# Worked example: finding the biaxial strain in the (001) plane at which NaC (I4_1/acd) reaches a chosen minimum direct gap

Let us find the biaxial strain in the (001) plane at which NaC (I4_1/acd) reaches a minimum direct gap of 3.607 eV, to within 0.004 eV. We try settings one at a time, calculating each with VASP at the PBE level. Only the settings 0, +0.75, +1.5 and +2.25 % are open to us, so we work with these.

We start at 0 %. The result is 3.526 eV.

We began at one end of the range and got a value below the target. The search can only continue in one direction now. Trying +0.75 % gives 3.555 eV.

A straight line through the last two runs reaches the target at about +2.09 %. The nearest available setting is +2.25 %, and it gives 3.609 eV.

That is close enough to the target of 3.607 eV, and we can stop.

Here is the complete list of runs, in the order in which they were done.

```
strain (%),minimum direct gap (eV)
0,3.526
0.75,3.555
2.25,3.609
```